We search 10 crystals of four elements for a minimum direct gap of 1.99 eV within 0.20 eV, computing one candidate at a time with LDA in CP2K 2026.2. The structures come from an earlier relaxation with PBEsol, not with the method used here.

The table below lists the mean atomic mass of every candidate, which is already known.

| candidate | mean atomic mass (u) |
|---|---|
| Zr2CdHgS6 (R32) | 69 |
| NaYSi2O6 (P4/mmm) | 26 |
| YScInN3 (P3m1) | 48 |
| MgZn4Hg3S8 (Pm) | 72 |
| MgCd4Te3Se2 (I-4m2) | 101 |
| Sc2AlBiO6 (R3) | 42 |
| ZrSi2Ge3N8 (C2) | 34 |
| Ti2SnPbO6 (P4/mmm) | 52 |
| YAlInN3 (Imm2) | 45 |
| Na2CaZnF6 (P4/mmm) | 27 |

The choice follows a trend from earlier results for crystals of four elements. Where the mean atomic mass is higher, the minimum direct gap is mostly smaller.

The first candidate is Zr2CdHgS6, and its minimum direct gap comes out as 1.07 eV. That is too low, so the next candidate has a lower mean atomic mass: YScInN3, with 48 u. It gives 1.94 eV. That matches the target of 1.99 eV, and the search ends after two runs.